Finding the biaxial strain in the (001) plane at which ZrO2 (P4_2/nmc) reaches a target band gap

For ZrO2 (P4_2/nmc), we look for the biaxial strain in the (001) plane that gives a band gap of 3.782 eV within 0.030 eV. Each run is a calculation with PBEsol in VASP. Only the settings 0, +1, +2 and +3 % can be used in the calculations.

At 0 %, the calculation yields 3.978 eV.

An initial value above the target, obtained at the limit of the range, left settings on only one side to try. Next was +1 %: 3.771 eV. The result falls within the tolerance, and the search stops after two runs.